Among 9 crystals that contain zinc, a crystal is sought whose formation energy equals -1.40 eV/atom to within 0.06 eV/atom. Candidates are calculated one after the other with PBE+D3(BJ) in SIESTA 5.4.2.

The table below gives, for each candidate, the volume per atom from earlier calculations.

| candidate | structure | volume per atom (Å³) |
|---|---|---|
| MgZnO2 | R-3m | 9.7 |
| ZnHg5S6 | Pm | 24.9 |
| ZnGa2Se4 | Aem2 | 24.2 |
| MgZn3Sn2Se3S3 | P31m | 25.0 |
| MgZnCd2Se4 | Imm2 | 27.0 |
| Mg3Zn2Se5 | Immm | 19.5 |
| MgZn3O4 | P-43m | 12.0 |
| ZnIn2S4 | spinel | 21.6 |
| MgZnHg2Te4 | I-4 | 33.2 |

In earlier results for crystals that contain zinc, the volume per atom and the formation energy mostly rise together: a larger volume per atom goes with a higher formation energy. This is used to select candidates. A first calculation for MgZnO2 yields -2.20 eV/atom. Since the value is too low, a candidate with a larger volume per atom follows, namely Mg3Zn2Se5 with 19.5 Å³. The calculation gives -0.98 eV/atom. With the value too high, MgZn3O4 is chosen next for its smaller volume per atom of 12.0 Å³. Its result is -1.89 eV/atom. The search ends here without a match. Taken together with the guiding rule, the results so far place the volume per atom of the wanted crystal between 12.0 Å³ and 19.5 Å³, yet none of the untried candidates falls in this interval. The closest result, obtained after three runs, was that of Mg3Zn2Se5, at -0.98 eV/atom.